Using PBE in VASP 6.6.1, the strain along [001] under uniaxial stress was adjusted from run to run to bring the volume per atom of Zr2HfTiO8 (I-42m) to 11.101 Å³, within 0.010 Å³. The available settings are limited to -1.6, -0.8, 0, +0.8 and +1.6 %.

The search begins at 0 %, which yields 11.223 Å³. The current value is too high, and stretching a crystal usually gives it more volume. The search therefore continued with -0.8 %, which produced 11.163 Å³.

Drawing a straight line through the last two results puts the target near -1.63 %. At -1.6 %, the nearest setting available, the value is 11.104 Å³. This is within the tolerance of the target, so the search ends here.